Among 14 crystals that contain nickel, which one has a formation energy of -0.149 eV/atom (within 0.030 eV/atom)? We compute candidates singly with optB88-vdW in SIESTA. We start from the mean nearest-neighbour distance of the candidates, which earlier calculations provide and the following table shows.

| candidate | mean nearest-neighbour distance (Å) |
|---|---|
| Ni2Pd4Ge3 (Amm2) | 2.4709 |
| Ni2Pd4Ge2Sn (Pm) | 2.5078 |
| Ni2CuSn (Heusler) | 2.6036 |
| Sc2NiSnO6 (P-6m2) | 2.0071 |
| Ni2P2Se3S3 (R3) | 2.2345 |
| NiPtGe (Pmn2_1) | 2.4060 |
| TiCo2Ni (P4/mmm) | 2.5354 |
| Ni2SnBi (P-6m2) | 2.5907 |
| NiIrGe (Pmn2_1) | 2.4628 |
| ZrTiNi4Si4 (Cmmm) | 2.3885 |
| NiMo (CsCl type) | 2.5925 |
| NiPdIrSi6 (Imm2) | 2.4114 |
| ZnNi2Re (Pmmm) | 2.5608 |
| FeCoNiPt (Pmmm) | 2.5821 |

We let earlier results guide the choice: for crystals that contain nickel, the formation energy is mostly higher where the mean nearest-neighbour distance is larger.

1. First we compute Ni2CuSn and find a formation energy of -0.065 eV/atom.
2. We need a smaller mean nearest-neighbour distance and take FeCoNiPt, with 2.5821 Å. It returns -0.132 eV/atom.

With this the target -0.149 eV/atom is reached, and this crystal is our answer. The search uses two runs.